To find a crystal among 12 point defects in crystals that contain zinc with a substitution energy of 1.847 eV (within 0.100 eV), I calculated candidates one at a time using MACE-MPA-0 in MACE 0.3.16. The table below lists the change in volume per atom of each candidate, as known from earlier calculations.

| candidate | crystal structure | defect | change in volume (%) |
|---|---|---|---|
| KZn2BBr2O3 | R32 | S-doped, cell of 36 atoms | 1.51 |
| ZnAg2GeSe4 | I-4 | B-doped, cell of 40 atoms | −2.63 |
| ZnTe | wurtzite | Bi-doped, cell of 36 atoms | 2.10 |
| KZnP | P6_3/mmc | Ca-doped, −1% biaxial strain in the (0001) plane, cell of 24 atoms | −3.69 |
| Zn2Cd2TeSe3 | Pmm2 | Sb-doped, cell of 32 atoms | 1.29 |
| Zn2Al3GaO8 | R-3m | In-doped, cell of 28 atoms | 1.80 |
| ZnCdSiO4 | I2_12_12_1 | Sb-doped, cell of 28 atoms | 4.47 |
| ZnSnAs2 | I-42d | Bi-doped, cell of 32 atoms | 0.97 |
| ZnS | P6_3mc | Ga-doped, cell of 32 atoms | −0.39 |
| Cu2ZnSnS4 | I-42m | Bi-doped, cell of 32 atoms | 2.82 |
| Zn5HgSeS5 | P3m1 | Cl-doped, cell of 48 atoms | 0.39 |
| Zn5CdO6 | P3m1 | Cl-doped, cell of 36 atoms | 3.56 |

The choice is guided by a trend seen in earlier results for point defects in crystals that contain zinc: a larger change in volume per atom mostly goes with a higher substitution energy.

1. The first candidate is In-doped Zn2Al3GaO8, and its substitution energy comes out as 1.192 eV.
2. That is too low, so a crystal with a larger change in volume per atom comes next: Bi-doped Cu2ZnSnS4, whose change in volume per atom is 2.82 %. It gives 1.866 eV.

With that, the search is over, since this crystal meets the target within tolerance.